Determination of the pressure required for a target density in LuYGa2O6 (I-42m)

Calculations at the PET-MAD-S 1.6 level with UPET 0.3.1 were used to find the pressure for which the density of LuYGa2O6 (I-42m) equals 8.042 g/cm³ to within 0.020 g/cm³. The available settings are restricted to 0, 2.5, 5, 7.5 and 10 GPa.

A value of 7.966 g/cm³ resulted from the initial run at 7.5 GPa.

The value obtained so far was too low. Since pressure raises the density, the search moved to 10 GPa, which gave 8.052 g/cm³. This is within the tolerance, and the search was therefore ended.